At which biaxial strain in the (0001) plane does the minimum direct gap of MoSeS (P-6m2) reach 0.710 eV, give or take 0.010 eV? Calculations with LDA in CP2K can answer that. Only -0.75, 0, +0.75 and +1.5 % are available as settings for the runs.

The search opens at 0 %, with a result of 0.893 eV. It is too high so far, but one run alone cannot tell us which way to move. A second run at −0.75 % gives 0.991 eV.

The linear estimate from the last two runs is about +1.40 %. The nearest setting to that is +1.5 %, and the run there gives 0.714 eV. This meets the target of 0.710 eV within the tolerance, so no further runs are needed. In all, the search took three runs.